Goal: an effective hole mass of 0.47 mₑ for CaS (rock salt), within 0.01 mₑ, by adjusting the share of S replaced by Se. All runs use PBEsol in Quantum ESPRESSO 7.5. The available settings are 0, 25, 50, 75 and 100 %. I cannot run the calculation at any other value.

The first run, at 100 %, gives 0.37 mₑ. Because the first run, at the end of the range, gave a value that was too low, I could only move in one direction. I chose 75 % and obtained 0.39 mₑ. The last step went the right way but not far enough, so I run further on at 25 %. It gives 0.44 mₑ. Moving the same way again, I run at 0 %, since the last step did not go far enough. The result is 0.47 mₑ. This result is close enough to the target of 0.47 mₑ, and I end the search after four runs.